## A search over share of La replaced by Lu for a target maximum zone-centre vibration frequency in La2Zr2O7 (Fd-3m)

The question is at which share of La replaced by Lu the maximum zone-centre vibration frequency of La2Zr2O7 (Fd-3m) reaches 741.43 cm⁻¹, within 2.00 cm⁻¹. We answer it with PBEsol calculations in the unnamed code. In this protocol, the allowed settings are fixed to 25, 50, 75 and 100 %. Intermediate settings cannot be run.

Run 1 is made at 50 %. Result: 761.20 cm⁻¹. Too high. To learn the direction, we make a second run at 25 %, which yields 742.44 cm⁻¹. The result is within the tolerance, which completes the search. In total we made two runs.